**Searching crystals that contain magnesium for a chosen volume per atom**

This example searches 11 crystals that contain magnesium for a volume per atom of 25.032 Å³, within 0.600 Å³. Using VASP with vdW-DF2, we calculate the candidates one by one.

The following table lists the candidates together with their mean atomic mass, which is already known.

\begin{tabular}{lrr}
\hline
candidate & structure & mean atomic mass (u) \\
\hline
Mg3ZnSe2S2 & Cmm2 & 45.04 \\
MgBe2P2 & P-3m1 & 20.86 \\
MgCN2 & R-3m & 16.08 \\
MgZnC2N4 & P2/m & 21.22 \\
MgO & rock salt & 20.15 \\
Mg3ZnC4N8 & R-3m & 18.65 \\
Mg3ZnS4 & P-43m & 33.32 \\
MgBe2N2 & P-3m1 & 14.07 \\
Mg3ZnSe2S2 & Pm & 45.04 \\
Mg4SeO3 & Pm-3m & 28.02 \\
Mg2Si & antifluorite & 25.56 \\
\hline
\end{tabular}

Since earlier results for crystals that contain magnesium show that a higher mean atomic mass mostly goes with a larger volume per atom, we can use the mean atomic mass to guide the choice.

1. We begin with MgBe2P2. Its volume per atom comes out as 14.834 Å³.
2. That is too low, so the next candidate should have a higher mean atomic mass: Mg3ZnS4, at 33.32 u. It gives 23.051 Å³.
3. As the value falls short of the target, a crystal with a higher mean atomic mass is chosen next. This is Mg3ZnSe2S2 (Cmm2), at 45.04 u, and the result is 25.087 Å³.

This matches the target within the tolerance, so this crystal is the one we were looking for.